Searching films that contain magnesium for a wanted surface energy

Out of 13 films that contain magnesium, we want the one with a surface energy of 0.842 J/m², within 0.030 J/m². Calculations use r2SCAN in the unnamed code and treat one candidate at a time.

From earlier calculations we have the following values of mean nearest-neighbour distance for the candidates.

\begin{tabular}{lrrr}
\hline
candidate & crystal structure & film & mean nearest-neighbour distance (Å) \\
\hline
Mg2ZnAg(110) & Heusler & 14.1 Å & 2.825 \\
MgCdSeS(11-20) & P3m1 & 12.5 Å & 2.473 \\
Mg2InCuS4(100) & I-42m & 11.2 Å & 2.382 \\
MgCd2O3(11-20) & P3m1 & 7.0 Å & 2.019 \\
Mg4VO5(001) & I4/m & 4.2 Å & 2.085 \\
Mg4Se3S(11-20) & P-6m2 & 6.7 Å & 2.515 \\
Mg2Cd2HgTeSe4(100) & C2 & 9.7 Å & 2.574 \\
Ba2MgAs2(100) & Cmc2\_1 & 4.5 Å & 2.798 \\
MgZn3O4(11-20) & R3m & 8.1 Å & 1.915 \\
CaMg2Sb2(10-11) & P-3m1 & 17.7 Å & 2.885 \\
MgSiP2(110) & I-42d & 16.2 Å & 2.300 \\
Mg3ZnIn2(010) & P-62m & 5.0 Å & 2.939 \\
MgZn2Hg2Te5(100) & I-4m2 & 6.7 Å & 2.692 \\
\hline
\end{tabular}

Among films that contain magnesium, a larger mean nearest-neighbour distance has so far mostly gone with a lower surface energy. This guides the choice of the next candidate. The first candidate is Mg2InCuS4(100), and its surface energy comes out as 1.242 J/m². The value exceeds the target, so Mg2ZnAg(110), with a larger mean nearest-neighbour distance of 2.825 Å, comes next and gives 0.859 J/m². This crystal matches the target of 0.842 J/m², and the search ends after two runs.